**Finding the share of S replaced by Te that gives Pb2SeS (Cm) the lattice parameter b we want**

So, for Pb2SeS (Cm): which share of S replaced by Te brings its lattice parameter b to 4.3221 Å, to within 0.0100 Å? We'll work it out with PBE, using CP2K. The runs are limited to 0, 33.3, 66.7 and 100 %, with nothing in between.

First try: 66.7 %, which gives 4.3872 Å. We're over the target. To see which way things go, we try 0 %, and that gives 4.2484 Å. The linear estimate from the last two runs puts the target at about 35 %. At 33.3 %, the nearest option, we get 4.3174 Å. This is close enough to 4.3221 Å, within the tolerance, so the search is done after three runs.